The question is which of 10 crystals of three elements has an elastic constant C12 of 46.06 GPa, to within 2.00 GPa. The elastic constant C12 is calculated for one candidate at a time with Quantum ESPRESSO at the rev-vdW-DF2 level.

The table below lists the mean nearest-neighbour distance of each candidate, taken from calculations carried out previously.

| candidate | structure | mean nearest-neighbour distance (Å) |
|---|---|---|
| MoTeSe | P6_3mc | 2.612 |
| LaTeCl | P6_3mc | 3.017 |
| HgGeSe | P3m1 | 2.780 |
| Cd3H4O5 | P-3m1 | 1.437 |
| ZnSnO2 | P4mm | 2.072 |
| Al2TeSe | R3m | 2.565 |
| SnPb3O6 | R3 | 2.158 |
| KCdF3 | cubic perovskite | 2.393 |
| GeBiTe3 | P-31m | 2.688 |
| P2Te2Se | R-3m | 2.729 |

In earlier results for crystals of three elements, the mean nearest-neighbour distances and elastic constants C12 have mostly moved in opposite directions, a larger mean nearest-neighbour distance usually meaning a lower elastic constant C12. The selection follows this pattern.

The first candidate is Al2TeSe, whose elastic constant C12 comes out at 20.33 GPa.

This is too low, so a crystal with a smaller mean nearest-neighbour distance is taken next: ZnSnO2, whose mean nearest-neighbour distance is 2.072 Å. It gives 91.47 GPa.

A straight line through the last two results puts the target at a mean nearest-neighbour distance of about 2.387 Å. Of the remaining candidates, KCdF3 comes nearest (2.393 Å), and it gives 31.73 GPa.

On a linear estimate from the last two results, the target corresponds to a mean nearest-neighbour distance of roughly 2.316 Å. The closest remaining candidate is SnPb3O6, at 2.158 Å, which yields 75.48 GPa.

Taken together, the results so far and the rule that guided the search require the sought crystal to have a mean nearest-neighbour distance between 2.158 Å and 2.393 Å, yet none of the candidates still untried falls within that interval. The closest result, 31.73 GPa, was that of KCdF3.